Here it is shown how the share of Se replaced by S can be found at which the lattice parameter c of GeSe (R3m) equals 10.1995 Å to within 0.0080 Å. Each run is a calculation with rev-vdW-DF2 in VASP 6.6.1. It should be kept in mind that runs are possible at 0, 25, 50, 75 and 100 % and at no other settings.

A value of 10.1520 Å is found in the first run, which is made at 50 %. So far the value is too low. One run is not enough to show which way to go, so the calculation is repeated at 0 %, giving 10.2241 Å.

A straight line through the last two runs reaches the target at about 17 %. The nearest setting available is 25 %, where 10.1859 Å is obtained. The search ends here without success. Between 0 % and 25 % there is no further setting, and the target of 10.1995 Å is passed somewhere between their results, yet both lie outside the tolerance. 25 % gives the nearest value, 10.1859 Å. Interpolating linearly, about 16 % would be needed.